## Which of the gallium-doped crystals that contain platinum has the wanted substitution energy

Among 10 gallium-doped crystals that contain platinum, we look for a substitution energy of 1.1 eV with a tolerance of 0.2 eV. The substitution energy of each candidate is calculated with MACE-MPA-0 in MACE, one at a time.

The table below lists the change in volume per atom for each candidate. These values come from earlier calculations.

```
candidate    crystal structure                      defect  change in volume (%)
Pd2Pt                    P-3m1  Ga-doped, cell of 27 atoms                 -0.41
PtRhW6                  P4/mmm  Ga-doped, cell of 32 atoms                  0.01
Al3Pt2                   P-3m1  Ga-doped, cell of 30 atoms                  0.17
Co3PtSi4                    R3  Ga-doped, cell of 32 atoms                  2.31
InPt3               Cu3Au type  Ga-doped, cell of 32 atoms                 -0.99
Al4CuPt                   I422  Ga-doped, cell of 24 atoms                  0.05
La3GdPt4Bi4              P-43m  Ga-doped, cell of 24 atoms                  1.26
Al6CuPt                 P4/mmm  Ga-doped, cell of 32 atoms                  0.34
AuPt3                     Cmmm  Ga-doped, cell of 32 atoms                 -0.74
HgPt3               Cu3Au type  Ga-doped, cell of 32 atoms                 -1.03
```

Earlier results for gallium-doped crystals that contain platinum show that those with a larger change in volume per atom mostly have a higher substitution energy. This rule guides the choice of the next candidate.

The first calculation is for Ga-doped Pd2Pt and gives -1.7 eV.

Too low. Following the rule of thumb, we pick Ga-doped La3GdPt4Bi4, with a larger change in volume per atom of 1.26 %. The result is 2.0 eV.

The value exceeds the target, so a crystal with a smaller change in volume per atom comes next. For Ga-doped Al6CuPt, with 0.34 %, the result is 0.1 eV.

The search ends here without a match. From the results so far and the rule that guided the search, the wanted crystal should have a change in volume per atom between 0.34 % and 1.26 %. None of the untried candidates falls in that range. The closest result was that of Ga-doped La3GdPt4Bi4, at 2.0 eV.